To identify a crystal with an elastic constant C11 of 195.70 GPa (tolerance 9.00 GPa) among 13 crystals of space group R3m, candidates were calculated sequentially with SevenNet-l3i5 in SevenNet. Values of mean nearest-neighbour distance for each candidate, from earlier calculations, are listed below.

| candidate | mean nearest-neighbour distance (Å) |
|---|---|
| ScGaCuO4 | 1.99 |
| CdGeAsP | 2.44 |
| VMoC | 2.05 |
| Ga6InSb5P2 | 2.56 |
| NiIrRu2Si8 | 2.40 |
| TiTaSiC | 2.28 |
| V2CoNiSi8 | 2.36 |
| Ti3Co8W | 2.46 |
| Ga7Sb2As5 | 2.51 |
| ZnHgTeSe | 2.59 |
| Ga2CO | 1.98 |
| YTaCu8Ag2 | 2.57 |
| TiZnCS | 2.08 |

The selection uses a trend from earlier results for crystals of space group R3m: where the mean nearest-neighbour distance is larger, the elastic constant C11 is mostly lower.

The first candidate is Ga6InSb5P2. Its elastic constant C11 comes out as 70.16 GPa.

The result falls short of the target. The next candidate has a smaller mean nearest-neighbour distance: TiTaSiC (2.28 Å), which gives 241.02 GPa.

The linear estimate is a mean nearest-neighbour distance of about 2.35 Å. Among the candidates not yet calculated, V2CoNiSi8 is closest with 2.36 Å. It gives 192.48 GPa.

This crystal is the one sought, and the search ends.